In this example we ask which of 12 crystals of space group I-42m has a minimum direct gap of 2.70 eV, within 0.09 eV. The minimum direct gap is calculated for one candidate at a time, using PBE in VASP. The following table gives the mean nearest-neighbour distance for every candidate. These values were obtained in earlier calculations.

```
candidate	mean nearest-neighbour distance (Å)
YAl2BiO6	2.01
LiLaTi2O6	2.06
K3NbO8	1.86
NaScHf2O6	2.14
SrCaZr2O6	2.19
CaLi2GeO4	1.92
BaLi2SnSe4	2.68
CaZrAl2O6	1.97
Hf3SnO8	2.04
TiCu4S4	2.32
BaZrAl2O6	2.04
ZnAg2SiS4	2.29
```

Among crystals of space group I-42m, a larger mean nearest-neighbour distance has mostly gone together with a smaller minimum direct gap in earlier results. This helps us decide which candidate to try next.

The first candidate is BaLi2SnSe4, with a calculated minimum direct gap of 1.61 eV.

The result falls short of the target. Following the rule of thumb, we move to a smaller mean nearest-neighbour distance and calculate TiCu4S4, whose mean nearest-neighbour distance is 2.32 Å. The result is 1.74 eV.

Since the value is too low, the next candidate should have a smaller mean nearest-neighbour distance. We take LiLaTi2O6 (2.06 Å) and find 2.08 eV.

This is too low, so we next choose a crystal with a smaller mean nearest-neighbour distance: CaLi2GeO4, whose mean nearest-neighbour distance is 1.92 Å. It gives 4.08 eV.

A straight line through the last two results places the target at a mean nearest-neighbour distance of about 2.02 Å. Of the remaining candidates, YAl2BiO6 comes nearest, with 2.01 Å, and it gives 2.70 eV.

This meets the target: YAl2BiO6 gives 2.70 eV. The search required five runs.